This search examines 11 crystals that contain tungsten for a volume per atom of 16.5 Å³, with a tolerance of 0.2 Å³. Each candidate is calculated individually with PBEsol, using the unnamed code.

Known values of the mean atomic mass are listed for each candidate in the table below.

```
candidate,structure,mean atomic mass (u)
TaWO4,Cmmm,71.5
IrWO4,P-42_1m,73.3
TaW,Fd-3m,182.4
TaW12Mo,P-1,177.4
WMoC2,Imm2,76.0
WTeO6,P4/mmm,50.9
TaWMoAs3,P3m1,114.3
Pt2WMo5,P-4m2,131.7
AlWN2,P3m1,59.7
RhW,WC type,143.4
TiTaW2,P4/mmm,149.1
```

For crystals that contain tungsten, earlier results indicate that the volume per atom is mostly larger where the mean atomic mass is higher. This trend is used to choose the next candidate.

Starting with TaWO4, one obtains a volume per atom of 11.3 Å³. As the result falls short of the target, the next candidate should have a higher mean atomic mass. TaW12Mo, at 177.4 u, is chosen and yields 15.8 Å³. This is too low, so a crystal with a higher mean atomic mass is taken next. The choice is TaW, with a mean atomic mass of 182.4 u, and it gives 16.5 Å³. This crystal therefore meets the target of 16.5 Å³, and the search concludes after three runs.